I search 14 crystals of space group R3m for an elastic constant C12 of 135.2 GPa ± 4.0 GPa, calculating one candidate after another with PBEsol in the unnamed code. Earlier calculations supply the following volumes per atom for the candidates.

| candidate | volume per atom (Å³) |
|---|---|
| Mg2Zn2Te3Se | 28.984 |
| Al4GaAs5 | 22.810 |
| Al4GaSb5 | 29.056 |
| Li3TaSe3S | 29.200 |
| MgGaInO4 | 11.666 |
| Mg2Cd2TeS3 | 25.756 |
| Al4GaN5 | 10.664 |
| Hg5Te2Se3 | 31.064 |
| AlGaBi2 | 31.899 |
| Ge11Sn3 | 25.335 |
| Al4GaP5 | 20.398 |
| Ti2Pt2SiGe | 16.941 |
| AlGa4Sb5 | 28.660 |
| HfVN2 | 12.511 |

I rely on a trend from earlier results for crystals of space group R3m: those whose volume per atom is larger mostly have an elastic constant C12 that is lower.

I start with AlGa4Sb5, which gives 31.7 GPa. Since the value falls short, I move to a smaller volume per atom and choose MgGaInO4 (11.666 Å³). The result is 133.6 GPa. That puts it within the tolerance of the target, so this is the crystal sought, found after two runs.